Among 11 crystals of space group Aem2 that contain selenium, which one has a density of 5.77 g/cm³ (within 0.06 g/cm³)? We compute candidates singly with r2SCAN in VASP 6.6.1. The candidates and their known mean atomic masses:

```json
[
  {"candidate": "ZnCu2GeSe4", "mean atomic mass (u)": 72.62},
  {"candidate": "ZnCd2HgSe2S2", "mean atomic mass (u)": 89.11},
  {"candidate": "CuAgHgSnSe4", "mean atomic mass (u)": 100.83},
  {"candidate": "Ag2HgGeTe3Se", "mean atomic mass (u)": 118.84},
  {"candidate": "CdCu2SnSe4", "mean atomic mass (u)": 84.26},
  {"candidate": "ZrZnCu2Se4", "mean atomic mass (u)": 74.95},
  {"candidate": "CdAg2SnTe2Se2", "mean atomic mass (u)": 107.50},
  {"candidate": "MgSnSeC", "mean atomic mass (u)": 58.50},
  {"candidate": "MgAg2GeSe4", "mean atomic mass (u)": 78.57},
  {"candidate": "BeCu2SnSe4", "mean atomic mass (u)": 71.34},
  {"candidate": "GaCuSiSe4", "mean atomic mass (u)": 68.18}
]
```

For crystals of space group Aem2 that contain selenium, earlier results link a higher mean atomic mass mostly to a higher density. We pick candidates with this in mind.

MgAg2GeSe4 comes first. Its density is 4.99 g/cm³.

The value lies below the target, so the next candidate has a higher mean atomic mass: CuAgHgSnSe4 at 100.83 u, giving 6.28 g/cm³.

Fitting a straight line to the last two results places the target at a mean atomic mass of about 92.03 u. ZnCd2HgSe2S2, at 89.11 u, is the closest of those left, and its result is 5.77 g/cm³.

That matches the target 5.77 g/cm³ within the tolerance, and the search stops at this crystal after three runs.